# Searching films that contain silicon for a wanted work function

I looked for a work function of 3.85 eV, within 0.04 eV, among 11 films that contain silicon. Each candidate was calculated in turn, using r2SCAN in VASP.

Below is what earlier calculations give for the mean nearest-neighbour distance of each candidate.

| candidate | crystal structure | film | mean nearest-neighbour distance (Å) |
|---|---|---|---|
| HfNi2Si2(100) | I4/mmm | 3.7 Å | 2.31 |
| Sc2AlSi2(100) | P4/mbm | 19.6 Å | 2.55 |
| Si7C(100) | C2/m | 7.5 Å | 2.06 |
| CeCu2Si2(100) | I4/mmm | 4.0 Å | 2.47 |
| NiRuSiGe(100) | P2_1 | 9.4 Å | 2.39 |
| NiIrSi2(100) | Pmn2_1 | 5.2 Å | 2.29 |
| W3MoSi8(010) | Cmmm | 11.7 Å | 2.54 |
| MoSi2(0001) | P6_222 | 6.6 Å | 2.51 |
| Si2GeSnC2(100) | I-4m2 | 5.2 Å | 2.01 |
| NiRuSi2(100) | P2_1 | 9.1 Å | 2.33 |
| Hf2Ni3Si4(110) | Cmce | 7.2 Å | 2.36 |

The choice follows a trend seen for films that contain silicon: where the mean nearest-neighbour distance is larger, the work function is mostly smaller.

HfNi2Si2(100) came first, with a result of 4.48 eV. The result was above the target. So I went to a larger mean nearest-neighbour distance and chose Sc2AlSi2(100) (2.55 Å). That gave 3.56 eV. A straight line through the two latest results hits the target at a mean nearest-neighbour distance of about 2.47 Å. The best match left is CeCu2Si2(100), at 2.47 Å, and it gave 3.83 eV. This one fits, so I stopped here.